### The search for a given formation energy among crystals that contain scandium

This section searches 13 crystals that contain scandium for one whose formation energy equals -1.81 eV/atom, allowing a deviation of 0.10 eV/atom. Each candidate is calculated separately in VASP 6.6.1 with r2SCAN.

The following table lists the mean nearest-neighbour distance of the candidates, taken from earlier calculations.

| candidate | mean nearest-neighbour distance (Å) |
|---|---|
| LuScAl2O6 (P-3m1) | 1.92 |
| Y6ScAlN8 (R-3m) | 2.36 |
| ScNiP (half-Heusler) | 2.45 |
| ScZrInC (P-6m2) | 2.52 |
| Sc3Al3In2N8 (Cm) | 2.08 |
| ScAl2In2N5 (I-4m2) | 2.01 |
| Sc4GeO8 (C2/m) | 1.97 |
| ScRhSe (half-Heusler) | 2.62 |
| Sr3Sc3In2C2 (P-4m2) | 2.62 |
| Sc4Sb2AsP (P2/m) | 2.77 |
| LuScSiGeO7 (P1) | 1.76 |
| ScTaSn2O6 (Amm2) | 1.99 |
| ScSbO3 (R-3) | 2.06 |

As earlier results for crystals that contain scandium show, those with a larger mean nearest-neighbour distance mostly have a higher formation energy as well, and this relationship informs the order in which candidates are examined.

Starting with LuScAl2O6, the calculated formation energy is -3.64 eV/atom.

The result is below the target, which points to a crystal with a larger mean nearest-neighbour distance. For ScNiP, with a mean nearest-neighbour distance of 2.45 Å, the value obtained is -1.15 eV/atom.

Drawing a straight line through the two most recent results, the target corresponds to a mean nearest-neighbour distance of roughly 2.31 Å. Among the candidates left, Y6ScAlN8, with 2.36 Å, lies closest, and its calculation gives -1.87 eV/atom.

This crystal is therefore the one that was sought, and the search ends after three runs.